For 10 indium-doped crystals, the task is to find one whose substitution energy equals 4.49 eV within 0.05 eV, by calculating the substitution energy of single candidates in the unnamed plane-wave code with r2SCAN.

The following values of change in volume per atom were taken from earlier calculations on the candidates.

```json
[
  {"candidate": "BaBBiS4", "crystal structure": "P-1", "defect": "In-doped, cell of 42 atoms", "change in volume (%)": 1.219},
  {"candidate": "LiOsO3", "crystal structure": "R-3c", "defect": "In-doped, cell of 40 atoms", "change in volume (%)": 2.633},
  {"candidate": "Co2NiSi6", "crystal structure": "P-3m1", "defect": "In-doped, cell of 36 atoms", "change in volume (%)": 2.272},
  {"candidate": "ZnCu2SiSe4", "crystal structure": "I-4", "defect": "In-doped, cell of 32 atoms", "change in volume (%)": 2.836},
  {"candidate": "MgMoO4", "crystal structure": "C2/m", "defect": "In-doped, cell of 24 atoms", "change in volume (%)": 3.221},
  {"candidate": "Si2Sn", "crystal structure": "Cm", "defect": "In-doped, cell of 36 atoms", "change in volume (%)": -0.166},
  {"candidate": "Cd2AsP3", "crystal structure": "C2", "defect": "In-doped, cell of 24 atoms", "change in volume (%)": 1.325},
  {"candidate": "Al8Mo3", "crystal structure": "C2/m", "defect": "In-doped, cell of 33 atoms", "change in volume (%)": 1.345},
  {"candidate": "Mg2Zn4Te3S3", "crystal structure": "Cm", "defect": "In-doped, cell of 36 atoms", "change in volume (%)": 2.412},
  {"candidate": "Si3Ge4", "crystal structure": "Imm2", "defect": "In-doped, cell of 28 atoms", "change in volume (%)": 2.115}
]
```

Among indium-doped crystals, a larger change in volume per atom has mostly been found together with a higher substitution energy in earlier results, and the search is guided accordingly.

The search begins with In-doped Si2Sn, giving 0.20 eV. As the last result is too low, In-doped MgMoO4, with a larger change in volume per atom (3.221 %), was calculated next and gave 4.47 eV. This crystal reproduces 4.49 eV within the tolerance and is therefore the one that was looked for.